The aim is to find, among 10 crystals that contain molybdenum, a crystal with a mean nearest-neighbour distance of 2.7660 Å, accepted within 0.0300 Å. Each candidate is calculated separately with PBE, using SIESTA. The search is guided by the mean atomic mass, which is known for each candidate and listed here.

```
candidate  structure  mean atomic mass (u)
TiMo7           P2/m                    90
TiMoN           Cmmm                    53
CoMo2       fluorite                    84
NbMoN2         P-6m2                    54
CrAlMo4N6         R3                    46
W3MoO12           P4                    52
Ta2WMoP4          Pm                    96
TaW4Mo3         Cmmm                   151
MnMo            Cmmm                    75
W3MoN4          P3m1                    88
```

Previous results for crystals that contain molybdenum point to a common trend, in which candidates with a higher mean atomic mass mostly have a larger mean nearest-neighbour distance. This trend is used to pick the next candidate. The first candidate is NbMoN2, with a calculated mean nearest-neighbour distance of 2.2048 Å. To bring the value up, the next candidate should have a higher mean atomic mass. The choice is Ta2WMoP4, at 96 u, which gives 2.4786 Å. By a straight line through the two latest results, the target lies near a mean atomic mass of 140 u. So next is TaW4Mo3, at 151 u: 2.7458 Å. This crystal is the one that was looked for, so the search ends here.